**Searching sheets that contain tin for a crystal with the work function I need**

Among 12 sheets that contain tin, I looked for one with a work function of 5.04 eV (within 0.04 eV), calculating the candidates one after another with PBEsol in VASP. The table below lists the mean nearest-neighbour distance for each candidate, taken from earlier calculations.

```json
[
  {"candidate": "Ta3SnSe8", "mean nearest-neighbour distance (Å)": 2.598},
  {"candidate": "SnTe2", "mean nearest-neighbour distance (Å)": 2.935},
  {"candidate": "GeSnTe2Se2", "mean nearest-neighbour distance (Å)": 2.684},
  {"candidate": "VSnSe2S2", "mean nearest-neighbour distance (Å)": 2.430},
  {"candidate": "TiSnSe2S2", "mean nearest-neighbour distance (Å)": 2.493},
  {"candidate": "TaSnSeS3", "mean nearest-neighbour distance (Å)": 2.503},
  {"candidate": "WSnSe4", "mean nearest-neighbour distance (Å)": 2.567},
  {"candidate": "Ta2SnSe2S4", "mean nearest-neighbour distance (Å)": 2.522},
  {"candidate": "ZrSn2Te4SeS", "mean nearest-neighbour distance (Å)": 2.736},
  {"candidate": "Nb3SnS8", "mean nearest-neighbour distance (Å)": 2.473},
  {"candidate": "Ti3SnS8", "mean nearest-neighbour distance (Å)": 2.433},
  {"candidate": "V3SnS8", "mean nearest-neighbour distance (Å)": 2.378}
]
```

For sheets that contain tin, earlier results show that the work function is mostly smaller where the mean nearest-neighbour distance is larger, so the search follows that trend.

The first candidate is GeSnTe2Se2, and its work function comes out at 5.17 eV.

Being too high, this calls for a candidate with a mean nearest-neighbour distance that is larger. ZrSn2Te4SeS, at 2.736 Å, gives 5.26 eV.

The result for ZrSn2Te4SeS moved away from the target, against the rule of thumb, so the mean nearest-neighbour distance is evidently not all that matters. The search continues regardless. Being too high, this calls for a candidate with a mean nearest-neighbour distance that is larger. SnTe2, at 2.935 Å, gives 5.05 eV.

This is the one we were after, which ends the search after three runs.